Goal: find which of 8 crystals of space group P4/mmm that contain platinum has a longitudinal speed of sound of 4.10 km/s, within 0.02 km/s. The longitudinal speed of sound is calculated for one candidate at a time with EAM in LAMMPS. The candidates, with mean nearest-neighbour distance as known from earlier calculations:

| candidate | mean nearest-neighbour distance (Å) |
|---|---|
| TiAgPt2 | 2.808 |
| Fe5Pd4Pt | 2.636 |
| CuAgPt2 | 2.690 |
| Fe7Pd6Pt | 2.641 |
| Co2Ni9Pt | 2.486 |
| FePdPt2 | 2.690 |
| Co6NiPt | 2.505 |
| Fe6PdPt | 2.573 |

In crystals of space group P4/mmm that contain platinum, mean nearest-neighbour distance is a useful guide, since earlier results mostly pair a larger mean nearest-neighbour distance with a lower longitudinal speed of sound.

First candidate: Fe6PdPt, with a longitudinal speed of sound of 4.37 km/s.

Since the value is too high, Fe7Pd6Pt is tried next for its larger mean nearest-neighbour distance of 2.641 Å. It gives 4.82 km/s.

Against the rule of thumb, Fe7Pd6Pt moved the result away from the target. So the mean nearest-neighbour distance is not the only factor. Searching on. Since the value is too high, CuAgPt2 is tried next for its larger mean nearest-neighbour distance of 2.690 Å. It gives 4.29 km/s.

The value lies above the target. A larger mean nearest-neighbour distance is called for, and TiAgPt2, at 2.808 Å, gives 4.10 km/s.

The search ends here, with this crystal as the answer.